Target: a maximum zone-centre phonon frequency without LO shift of 406.00 cm⁻¹ for Bi2SeO2 (I4/mmm), within 1.00 cm⁻¹. Setting varied: biaxial strain in the (001) plane. Each run is calculated with PBEsol in VASP 6.6.1. Runs are available only at the following settings: 0, +0.75, +1.5 and +2.25 %.

The initial run is made at +0.75 % and gives 424.12 cm⁻¹. The value is above the target, and the direction is not yet known. A second run is made at +1.5 %, giving 414.79 cm⁻¹. The linear estimate from the last two runs is about +2.21 %. The run at +2.25 %, the closest available setting, gives 405.53 cm⁻¹. This is within the tolerance of the target, and the search ends after three runs.